Search among crystals that contain cobalt for a target maximum atomic spin moment

To find which of 11 crystals that contain cobalt has a maximum atomic spin moment of 0.68 μB within 0.10 μB, I calculated the candidates one by one with r2SCAN in the unnamed plane-wave code. I took the geometries from a prior relaxation with PBE.

The density of states near the Fermi level of each candidate is known from earlier calculations and is listed below.

```
candidate   structure  DOS within 0.2 eV of the Fermi level (states/eV per atom)
Mn3Co3Pt2        P4mm                                                        0.5
Mn2GaTlCo4       R-3m                                                        0.9
CoCu             C2/m                                                        0.7
Al2CoIr        P4/mmm                                                        0.2
MnCoNi6        P4/mmm                                                        0.9
FeCoB2         Pmn2_1                                                        0.4
FeCo3Si3Ge         R3                                                        0.3
Co3Cu5          P-6m2                                                        0.7
Fe4CoNi          Amm2                                                        0.7
Co3Ni2Cu2        I4mm                                                        0.8
Co3Ir            R-3m                                                        0.9
```

To choose among the candidates, I relied on earlier results for crystals that contain cobalt: in these, the maximum atomic spin moment is mostly larger where the density of states near the Fermi level is higher.

Starting with Co3Cu5, I obtain 1.89 μB.

Because this is too high, I picked FeCoB2 next, with a lower density of states near the Fermi level (0.4 states/eV per atom). The calculation yields 1.81 μB.

The value is above the target. Moving to a lower density of states near the Fermi level, I calculated Al2CoIr, whose density of states near the Fermi level is 0.2 states/eV per atom, and found 0.68 μB.

With this result, the crystal meets the target value 0.68 μB, and no further candidates were needed.